Films that contain indium: screening by band gap

11 films that contain indium. Looking for a band gap of 1.68 eV (within 0.07 eV). One calculation per candidate, PBEsol in GPAW. Earlier calculations give the mean nearest-neighbour distance of each candidate. They are listed below.

| candidate | crystal structure | film | mean nearest-neighbour distance (Å) |
|---|---|---|---|
| InAuTe2(11-20) | P3m1 | 6.8 Å | 2.736 |
| LiIn(110) | CsCl type | 4.7 Å | 2.963 |
| In2O3(0001) | R-3c | 9.7 Å | 2.078 |
| InCd3(010) | Immm | 8.3 Å | 2.910 |
| AlInO3(010) | Cc | 9.1 Å | 1.806 |
| Ga3InAs4(010) | Cm | 4.1 Å | 2.434 |
| CaIn2Cd3Au6(110) | – | 7 Å, In at the surface | 2.901 |
| K5In2Hg8(110) | – | 11 Å, In at the surface | 3.104 |
| AlInSbAs(11-20) | P3m1 | 4.3 Å | 2.511 |
| GaInAs2(010) | Cm | 4.1 Å | 2.465 |
| NbInC2(001) | – | 9 Å, In at the surface | 2.231 |

Earlier results on films that contain indium: as the mean nearest-neighbour distance rises, the band gap mostly falls. A larger mean nearest-neighbour distance usually means a smaller band gap. This guides which candidate to try.

GaInAs2(010) first. Result: 1.52 eV.

Too low a result points to a smaller mean nearest-neighbour distance, and Ga3InAs4(010), at 2.434 Å, is calculated next, yielding 1.74 eV.

That matches the target of 1.68 eV. This is the crystal we looked for.